# Searching among point defects in crystals that contain nitrogen for a crystal with a chosen substitution energy

Among 15 point defects in crystals that contain nitrogen, one with a substitution energy of 4.49 eV within 0.30 eV is sought. The calculations use PBEsol in Quantum ESPRESSO 7.5, one candidate at a time.

Earlier calculations already provide change in volume per atom for all candidates, summarised in this table.

```
candidate  crystal structure                                                                defect  change in volume (%)
TaW2MoN4               P-3m1                                             V-doped, cell of 32 atoms                −1.194
Sc2InN3                 Immm                                            Pb-doped, cell of 30 atoms                 2.789
V2N                    P-31m                                             C-doped, cell of 27 atoms                 0.383
HfN              zinc blende                                             O-doped, cell of 32 atoms                −0.024
Si3Ge3N8                  R3                                            Se-doped, cell of 28 atoms                 6.510
Zr4HfC2N3                R3m                                             F-doped, cell of 30 atoms                 0.542
CaN2                  I4/mmm                                             B-doped, cell of 24 atoms                 2.208
AlN              zinc blende                                             P-doped, cell of 54 atoms                 2.787
GaInN2                   R3m                                             C-doped, cell of 28 atoms                 0.616
Nb2WCN2                 P3m1                                             P-doped, cell of 24 atoms                 3.876
Hf2Mo2CN                Cmmm                                             S-doped, cell of 24 atoms                 3.858
TiN                   I4/mmm  Se-doped, −0.75% biaxial strain in the (001) plane, cell of 32 atoms                 2.437
Zr2N                P4_2/mnm                                            Hf-doped, cell of 24 atoms                −0.263
GaAl3N4                P-43m                                             C-doped, cell of 32 atoms                 1.087
Nb4CN2                 I-4m2                                             P-doped, cell of 35 atoms                 2.591
```

In earlier results for point defects in crystals that contain nitrogen, change in volume per atom and substitution energy mostly rise together: a larger change in volume per atom goes with a higher substitution energy. This guides the choice.

For the first candidate, S-doped Hf2Mo2CN, the substitution energy comes out at 2.46 eV. Too low. Next is Se-doped Si3Ge3N8, whose change in volume per atom of 6.510 % is larger, with a result of 4.58 eV. Here the result is within the tolerance around the target 4.49 eV, so this is the crystal sought.